The strain along a shortest lattice vector under uniaxial stress at which the minimum direct gap of GeBi2Te4 (single layer) equals 0.752 eV within 0.002 eV is sought. Calculations are carried out with r2SCAN in VASP. The available settings are limited to -1, 0, +1 and +2 %, and no runs are possible at other values.

At 0 %, a value of 0.746 eV is obtained in the first run. Because a single run gives no indication of how the setting should be changed to raise the value, a second run is performed at +1 %. The result is 0.693 eV. Moving in the opposite direction, a run at -1 % is made, giving 0.752 eV. This result is accepted as within the tolerance, and the search is concluded.